The aim was to identify which of 11 crystals of space group Cm had a band gap of 1.720 eV within 0.100 eV. Candidates were calculated one after the other with SCAN in GPAW 26.7.0. The geometries were taken from an earlier relaxation with PBEsol.

The following table contains the mean atomic mass of all candidates, which was known in advance.

| candidate | mean atomic mass (u) |
|---|---|
| AlIn3As4 | 84 |
| AlGa5N6 | 38 |
| ScAlGaInS6 | 45 |
| AlGa5As6 | 69 |
| AlGa5P6 | 47 |
| Si21GeSn2 | 37 |
| Al2GaIn3As3P3 | 65 |
| Sn4Se3S5 | 73 |
| AlGa2N3 | 35 |
| Al3Ga2As3P2 | 51 |
| In2SiGeO7 | 40 |

Previous results on crystals of space group Cm showed the mean atomic mass and the band gap mostly moving in opposite directions, those with a higher mean atomic mass having a smaller band gap. This guided the search. The calculation for AlGa5P6, the first candidate, yielded 1.843 eV. Since the value exceeded the target, the next candidate was chosen with a higher mean atomic mass. The calculation for Al3Ga2As3P2 (51 u) yielded 1.755 eV. This crystal was accordingly the one sought, and no further candidates were examined after two runs.